Choosing from crystals of space group P6_3/mmc that contain carbon on the basis of density

This entry seeks a crystal with a density of 3.322 g/cm³, within 0.300 g/cm³, among 8 crystals of space group P6_3/mmc that contain carbon. Each candidate is calculated in turn with PET-MAD-S 1.6, using UPET. For all candidates the mean atomic mass is available in advance:

| candidate | mean atomic mass (u) |
|---|---|
| Zr2SnC | 78.3 |
| Hf4SiC3 | 97.3 |
| TiC | 29.9 |
| Nb3AlC2 | 55.0 |
| Ti2SnC | 56.6 |
| Hf2SnC | 121.9 |
| C | 12.0 |
| ScAl3C3 | 23.1 |

For crystals of space group P6_3/mmc that contain carbon, earlier calculations indicate that the density is mostly higher where the mean atomic mass is higher. The selection of candidates follows this trend.

Starting with Zr2SnC, one obtains 7.159 g/cm³. With the result above the target, TiC follows, having a mean atomic mass of 29.9 u, which is lower. Its result is 4.090 g/cm³. From the last two results, a linear estimate suggests a mean atomic mass of about 17.8 u. The remaining candidate nearest to this is ScAl3C3 (23.1 u), giving 3.307 g/cm³. The result falls within the tolerance of the target, so this is the crystal being sought.